In this exercise, the thickness of a film with (001) faces is varied until the mean nearest-neighbour distance of ScN (rock salt) equals 2.217 Å within 0.004 Å. The values are calculated with SevenNet-l3i5 using SevenNet. The admissible settings for a run are 4.5, 9, 13.6 and 18.1 Å. No other values can be treated.

At 18.1 Å, the initial run gives 2.227 Å. The first run was made at the extreme setting, and the value obtained is too high. Only settings on one side remain, so 9 Å is taken next. It gives 2.207 Å. The target lies between the results at 9 Å and 18.1 Å. We therefore try 13.6 Å, which lies between them, and obtain 2.218 Å. This value is close enough to 2.217 Å, and the search is complete after three runs.

The following table gathers the runs just described, arranged in the order in which they were performed.

| thickness (Å) | mean nearest-neighbour distance (Å) |
|---|---|
| 18.1 | 2.227 |
| 9 | 2.207 |
| 13.6 | 2.218 |